# Searching films with (001) faces for a target ionisation energy

To find a crystal among 14 films with (001) faces with an ionisation energy of 3.592 eV to within 0.200 eV, sequential PBE calculations were carried out in SIESTA 5.4.2. The geometries were taken from an earlier relaxation with PBEsol. The following table lists the candidates together with their band gap, taken from earlier calculations.

```
candidate       crystal structure    film  band gap (eV)
ScN(001)                rock salt   4.5 Å           0.44
TiO2(001)                I4_1/amd  12.0 Å           1.39
RuWO4(001)                P-42_1m   5.7 Å           0.42
SiO2(001)                  rutile   5.4 Å           4.24
Na4SnS4(001)              P-42_1c  10.4 Å           2.21
La2CdSnO6(001)             P2_1/c  12.0 Å           1.79
Mg6SiGe2(001)                Immm  20.2 Å           0.38
SnF2(001)              P2_12_12_1  16.5 Å           3.51
KClO4(001)                   Pnma   3.6 Å           5.94
BiVO4(001)                 I4_1/a   5.8 Å           2.62
Al2O3(001)                   C2/m  10.9 Å           2.83
SnSO(001)                   P2_13   5.7 Å           0.46
ZrHfO4(001)                  P2_1   5.2 Å           3.27
TiGeO4(001)               P-42_1m   5.9 Å           2.80
```

Among films with (001) faces, a larger band gap had mostly gone with a higher ionisation energy in earlier results, and this was used to select the next candidate. We began with KClO4(001), which gave 7.078 eV. To lower the result, we selected La2CdSnO6(001), whose band gap of 1.79 eV was smaller, and obtained 5.202 eV. Since the value exceeded the target, the next candidate was chosen with a smaller band gap. The calculation for Mg6SiGe2(001) (0.38 eV) yielded 3.646 eV. The candidate Mg6SiGe2(001) met the target of 3.592 eV with 3.646 eV, after three runs.